Picking a crystal with a set volume per atom from crystals that contain oxygen

The aim is to find, among 14 crystals that contain oxygen, a crystal with a volume per atom of 13.935 Å³ within 0.200 Å³. Candidates are calculated one after another with SevenNet-0 in SevenNet. The table below lists the mean atomic mass of each candidate, which is already known.

```
candidate       structure  mean atomic mass (u)
YZnGaO4               R3m                 41.14
La2PdSiO6          P4/mmm                 50.83
InBO3                R-3c                 34.73
LaTiAlGeO6          F-43m                 38.24
MgZn5Cd2O8           P3m1                 44.00
BaZr2PbO6            Pmm2                 62.30
SnSO3              P2_1/m                 39.75
LaMgTiO4             I4mm                 39.30
Sr2CuWO6            Fm-3m                 51.86
Li2Al2Si3GeO12         P1                 20.84
Sr2HfNbO6            I4/m                 54.26
La2TaSbO8              Cm                 59.04
Eu3InO              Pm-3m                117.34
HfGeO4             I4_1/a                 52.52
```

Earlier results for crystals that contain oxygen show that those with a higher mean atomic mass mostly have a larger volume per atom. This guides the choice of candidates.

We start with LaTiAlGeO6, which gives 11.276 Å³. The result lies below the target. The next candidate therefore has a higher mean atomic mass: HfGeO4, at 52.52 u, which gives 10.532 Å³. Against expectation, HfGeO4 gives a value further from the target, so the mean atomic mass is only part of the picture. The search continues. Since the value is too low, we turn to BaZr2PbO6, with a higher mean atomic mass of 62.30 u. The result is 15.367 Å³. Next comes La2TaSbO8, whose mean atomic mass of 59.04 u is closest to the linear estimate of 59.40 u. Its result is 14.044 Å³. This crystal meets the target within the tolerance, which ends the search after four runs.